Among 8 crystals of 5 elements, we look for a longitudinal speed of sound of 3.36 km/s, within 0.10 km/s, and run PET-OMAD-S in UPET on one candidate at a time. Earlier calculations give the mean nearest-neighbour distance of each candidate, as the table lists.

```
candidate      structure  mean nearest-neighbour distance (Å)
MgAl3InCdS8          R3m                                2.442
Cu2HgPbSeS3           P1                                2.351
AlGaIn4Sb2P4          Cm                                2.469
ScAlGaBP4             Pm                                2.184
CuAgHgPbS4           I-4                                2.363
AlAgSiTe3Se           P1                                2.473
AlB2SbAsP             Cm                                2.134
Cs2InAgBr3Cl3       Cmmm                                2.790
```

Earlier work on crystals of 5 elements shows the longitudinal speed of sound mostly falling as the mean nearest-neighbour distance rises, so candidates with a larger mean nearest-neighbour distance are expected to have a lower longitudinal speed of sound.

The first candidate is ScAlGaBP4, and its longitudinal speed of sound comes out as 6.22 km/s. Too high. The next candidate, AlAgSiTe3Se, has a larger mean nearest-neighbour distance (2.473 Å) and yields 3.31 km/s. This crystal meets 3.36 km/s, and the search concludes.